Question: which of 8 crystals of space group P3m1 reaches a density of 6.1 g/cm³, to within 0.1 g/cm³? Candidates are run one after another with MACE-MPA-0 in MACE.

The table below gives the known mean atomic mass of each candidate.

```
candidate   mean atomic mass (u)
MgMnCdO3                   39.94
MgZn4SnO6                  41.71
Zn3Te2Se                   88.39
AlB3Sb2N2                  41.37
MgSiN2                     20.10
LaScAl2O6                  33.38
Ga3In3B2N8                 42.96
CdAg2Sn                   111.72
```

In earlier results for crystals of space group P3m1, the ones with a higher mean atomic mass have mostly had a higher density too. We use this to pick the next candidate. First up is CdAg2Sn. Its density comes out at 8.6 g/cm³. Since that is too high, we pick Ga3In3B2N8, whose mean atomic mass is lower at 42.96 u. Its result is 6.1 g/cm³. So this is the crystal we were looking for.